# A search among crystals that contain aluminium for a wanted value of transverse speed of sound

To find a transverse speed of sound of 2.313 km/s, within 0.060 km/s, among 10 crystals that contain aluminium, I ran PBEsol calculations in Quantum ESPRESSO for one candidate after another.

Each candidate's mean atomic mass, which was available beforehand, is given below.

```
candidate,structure,mean atomic mass (u)
Sc2AlN3,Immm,26.5
GaAlAs2,R3m,61.6
Al3Ga2As3P2,R3m,50.7
Al3Pt5,Cmmm,132.0
Al6P5N,P31m,27.6
BaAl2C2,P-3m1,43.1
Al3NiRu2,P-3m1,57.0
Al2AsP,I-42d,40.0
YAlO3,P3m1,32.8
TiTaAl2,P4/mmm,70.7
```

Among crystals that contain aluminium, a higher mean atomic mass has generally gone together with a lower transverse speed of sound in earlier results. The selection here is guided accordingly.

The first candidate is BaAl2C2, with a calculated transverse speed of sound of 4.187 km/s. That is too high, so the next candidate should have a higher mean atomic mass: TiTaAl2, at 70.7 u. It gave 3.124 km/s. The value is too high. Moving to a higher mean atomic mass, the next candidate was Al3Pt5, with 132.0 u, and it gave 2.338 km/s. This crystal is therefore the one that was sought.